Here is how I found the share of In replaced by Re at which InAs (zinc blende) has a lattice parameter a of 6.1072 Å, to within 0.0030 Å. All runs were done with r2SCAN in the unnamed code. Bear in mind that the calculations can be set up at 0, 3.7, 6.25 and 12.5 % and at no other settings.

The first setting was 3.7 %, with a result of 6.0950 Å. The value was too low. A single run says nothing about the direction, so the second run went to 12.5 %, where the result was 6.0539 Å. A linear estimate from the last two runs gives roughly 1.1 %, and since 0 % is the nearest available setting, I ran that and obtained 6.1083 Å. Since this lies within the tolerance, the search was complete after three runs.